## A search among crystals that contain sulfur for a chosen density

To find a crystal among 10 crystals that contain sulfur with a density of 8.5 g/cm³, within 0.1 g/cm³, the candidates were calculated one by one with PBE+D3(BJ), using VASP.

The following table lists the known mean atomic mass of each candidate.

```json
[
  {"candidate": "MoSnSe2S2", "structure": "Pm", "mean atomic mass (u)": 73},
  {"candidate": "TaWSe2S2", "structure": "Cm", "mean atomic mass (u)": 98},
  {"candidate": "VSn2Se4S2", "structure": "Cm", "mean atomic mass (u)": 74},
  {"candidate": "In8Se3S", "structure": "P3m1", "mean atomic mass (u)": 99},
  {"candidate": "MgCdSeS", "structure": "P3m1", "mean atomic mass (u)": 62},
  {"candidate": "Pt2SnS6", "structure": "P-31m", "mean atomic mass (u)": 78},
  {"candidate": "ZrTaS4", "structure": "P-3m1", "mean atomic mass (u)": 67},
  {"candidate": "Bi2Sb2Se3S3", "structure": "R3m", "mean atomic mass (u)": 99},
  {"candidate": "WMoS4", "structure": "P-3m1", "mean atomic mass (u)": 68},
  {"candidate": "WS2", "structure": "Pmn2_1", "mean atomic mass (u)": 83}
]
```

For crystals that contain sulfur, a higher mean atomic mass had mostly coincided with a higher density in earlier results, so candidates were selected with this in mind.

1. Starting with WS2, the density was found to be 7.7 g/cm³.
2. Since the result was too low, the next candidate was chosen with a higher mean atomic mass. This was TaWSe2S2 (98 u), which gave 8.4 g/cm³.

The search therefore ended with this crystal, which came within the tolerance of the target.